Our question is at what share of Br replaced by Cl the density of K2PdBr4 (P4/mmm) reaches 2.931 g/cm³, allowing a tolerance of 0.040 g/cm³. To answer it, we run calculations with PET-MAD-S 1.6 in UPET. Only 0, 25, 75 and 100 % are available as settings for the runs, and any answer must be chosen from among them.

The first run is made at 25 % and gives a value of 3.339 g/cm³. So far the result is too high. With only one point we do not know which way the setting should move, so a second run at 100 % follows, giving 2.661 g/cm³.

From a linear estimate based on the latest two runs, the target should be reached at about 70 %. We choose 75 % as the nearest setting and obtain 2.913 g/cm³. That result is close enough to the target, 2.931 g/cm³, and the search ends after three runs.